# Screening films with (11-20) faces that contain selenium for a specified band gap

Among 10 films with (11-20) faces that contain selenium, a crystal is sought with a band gap of 1.4 eV, within a tolerance of 0.1 eV. The band gap of each candidate is calculated in turn with PBEsol, using the unnamed code. For each candidate, the mean nearest-neighbour distance has been determined in earlier calculations. These values are collected below.

| candidate | crystal structure | film | mean nearest-neighbour distance (Å) |
|---|---|---|---|
| Zn4Se3S(11-20) | R3m | 7.9 Å | 2.346 |
| ZnHg4Te4Se(11-20) | R3m | 4.5 Å | 2.644 |
| ZnCdSe2(11-20) | R3m | 6.2 Å | 2.449 |
| Cd3SeS2(11-20) | P-3m1 | 7.7 Å | 2.561 |
| Zn2SeS(11-20) | P3m1 | 7.8 Å | 2.301 |
| Mg2Zn2SeS3(11-20) | P3m1 | 7.9 Å | 2.330 |
| MgZnSe2(11-20) | – | 8 Å, Se at the surface | 2.432 |
| Zn2Cd3Se2S3(11-20) | R3m | 8.1 Å | 2.394 |
| Be3CdSeS3(11-20) | R3m | 3.6 Å | 2.079 |
| MgCdSeS(11-20) | P3m1 | 6.3 Å | 2.453 |

Previous results for films with (11-20) faces that contain selenium indicate that the band gap is mostly smaller where the mean nearest-neighbour distance is larger. This relation informs the selection.

The search begins with MgCdSeS(11-20), whose band gap is calculated to be 2.4 eV. This result is too high, so a crystal with a larger mean nearest-neighbour distance is taken next: ZnHg4Te4Se(11-20), with a mean nearest-neighbour distance of 2.644 Å. It gives 1.4 eV. With this value, the crystal meets the target of 1.4 eV and the search is complete after two runs.